Which of 12 crystals of three elements has a formation energy of -0.8735 eV/atom, within 0.0400 eV/atom? We calculate the formation energy for one candidate at a time with PBEsol in VASP 6.6.1. Each candidate's mean nearest-neighbour distance has been calculated before, and the values are gathered here.

\begin{tabular}{lr}
\hline
candidate & mean nearest-neighbour distance (Å) \\
\hline
MnHgS2 (R3m) & 2.42 \\
CrSeO6 (P4/mmm) & 1.80 \\
AlInS3 (P6\_3/mmc) & 2.42 \\
Be2Cd3Te5 (R3m) & 2.61 \\
TiTa2Co9 (P4/mmm) & 2.51 \\
AlI3O9 (P6\_3) & 1.84 \\
Ni3TeO6 (R3) & 1.99 \\
LuYIn6 (P4/mmm) & 3.20 \\
LaAlO3 (R-3) & 2.00 \\
Mn2Au3Rh3 (P-4m2) & 2.71 \\
NbVC2 (P4/mmm) & 2.15 \\
Cu2AgIr (C2/m) & 2.61 \\
\hline
\end{tabular}

Earlier work on crystals of three elements suggests a helpful rule for them: where the mean nearest-neighbour distance is larger, the formation energy is mostly higher as well. This guides the choice.

Starting with NbVC2, the calculation gives -0.5043 eV/atom. With the result above the target, we try Ni3TeO6, whose mean nearest-neighbour distance of 1.99 Å is smaller. Its result is -0.8912 eV/atom. That makes it the crystal the search was after, and it ends after two runs.